The thickness of a hydrogen-capped film with (10-10) faces required for a chosen ionisation energy in SiGe (wurtzite)

We wish to determine the thickness of a hydrogen-capped film with (10-10) faces for which SiGe (wurtzite) has an ionisation energy of 4.59 eV, allowing a tolerance of 0.01 eV. Each trial is a calculation with optB88-vdW, carried out in CP2K 2026.2. The geometries were not optimized anew: they had been relaxed beforehand with PBEsol. Calculations are available only at the following settings: 6.8, 10.2, 13.6 and 16.9 Å.

The first run, at 6.8 Å, gives 4.84 eV. The first run was made at the extreme setting, and the value obtained is too high. Only settings on one side remain, so 13.6 Å is taken next. It gives 4.63 eV. The change was in the right sense but too small. The next run is therefore made further on, at 16.9 Å, and gives 4.59 eV. This lies within the tolerance of the target, and the search ends here after three runs.